The aim of this series is to determine at which biaxial strain in the (110) plane the Fermi velocity of FeCo (CsCl type) reaches 6.962 ×10⁵ m/s, within 0.020 ×10⁵ m/s. Calculations with r2SCAN in the unnamed code are used to answer this. The available settings are limited to 0, +1.5, +3 and +4.5 %, and calculations at intermediate values are not possible.

The initial run was made at 0 % and produced 6.663 ×10⁵ m/s. The starting setting was the most extreme one available. Its value fell short of the target. Settings on the far side do not exist, so the search moved the other way. With +1.5 %, the value is 6.819 ×10⁵ m/s. A linear estimate from the last two results places the target at about +2.9 %. The run was made at +3 %, the closest setting available, and yielded 6.909 ×10⁵ m/s. On a straight-line estimate through the last two results, the target lies at about +3.9 %. The next run was therefore made at +4.5 %, the nearest possible setting, and gave 6.965 ×10⁵ m/s. The tolerance is met, and the search is accordingly closed.